**Pressure as a control on the volume per atom of Na2HF4 (P2/m)**

The task: find the pressure at which Na2HF4 (P2/m) has a volume per atom of 14.2 Å³, within 0.1 Å³. We calculate with PBEsol in the unnamed code. The answer has to come from a fixed set of settings, because runs are possible only at -2, -1, 0 and 0.9 GPa.

We begin at 0 GPa, which gives 13.2 Å³. The last value is too low, and pressure lowers the volume per atom. So we step to -1 GPa, where the calculation returns 13.6 Å³.

A linear estimate from the last two runs points to about -2.50 GPa. We run at -2 GPa, the closest setting we have, and get 14.2 Å³. The result matches 14.2 Å³ within the tolerance, which ends the search.